We search 13 crystals of space group R3m for a band gap of 0.881 eV, within 0.100 eV, with one r2SCAN calculation in GPAW per candidate. Prior to these calculations, the structures were relaxed with PBE+D3(BJ). The mean atomic mass of each candidate is already known:

```
candidate  mean atomic mass (u)
LiInNCl                      43
AuBiAsI                     152
Mg2PI                        52
LiAlNCl                      21
MoTeSe                      101
AgAsNF                       54
MoPBr                        69
Al2PBr                       41
ZrSeS                        67
Mg2PCl                       29
MoSe2                        85
LiYNCl                       36
LiGaNCl                      32
```

The choice uses the trend found earlier for crystals of space group R3m: a higher mean atomic mass mostly comes with a smaller band gap.

1. First, LiAlNCl is calculated, giving 4.933 eV.
2. Being too high, the result calls for a higher mean atomic mass. MoTeSe, with 101 u, gives 0.663 eV.
3. The straight line through the last two results reaches the target near a mean atomic mass of 97 u. The nearest candidate left is MoSe2 (85 u), with 0.844 eV.

The search therefore ends here, with this crystal as the one sought.